## The biaxial strain in the (001) plane that gives YbSe (rock salt) a chosen electronic permittivity

The electronic permittivity of YbSe (rock salt) should come to 6.02, within 0.01. The biaxial strain in the (001) plane that achieves this is sought with PBEsol in VASP. The available settings are 0, +1, +2 and +3 %, and nothing in between can be run.

Run one: 0 %, giving 6.15.

Already at an end of the range, the first run gave a value that is too high. That leaves settings on one side only. Next is +2 %, which gives 6.02.

This lies within the tolerance. Done in two runs.